Using UPET with PET-OMAD-S, the search determines the biaxial strain in the (001) plane at which the volume per atom of Ge (diamond) equals 22.92 Å³, within a tolerance of 0.03 Å³. Runs are possible only at the following settings: -1, -0.5, 0, +0.5 and +1 %.

A first calculation at 0 % yields 22.80 Å³. It is known that stretching a crystal usually gives it more volume. With the value so far too low, the workflow continues on the side this indicates and calculates +1 %, which yields 23.05 Å³. Following a straight line through the previous two runs, the target should lie near +0.48 %. The nearest setting that can be used is +0.5 %, and it yields 22.92 Å³. The result is within the tolerance, so the workflow accepts it and stops the search.